This search varies the pressure for Ti2CuW3 (C2). The target density is 12.862 g/cm³, within 0.030 g/cm³. Each run is a calculation with PBEsol in VASP. The choice of setting is limited to 0, 3, 6 and 12 GPa.

Start at 3 GPa. The run gives 13.053 g/cm³.

Result so far: too high. From physics, pressure raises the density. The search therefore continues with 0 GPa, which gives 12.874 g/cm³. This matches 12.862 g/cm³ within the tolerance. The search stops after two runs.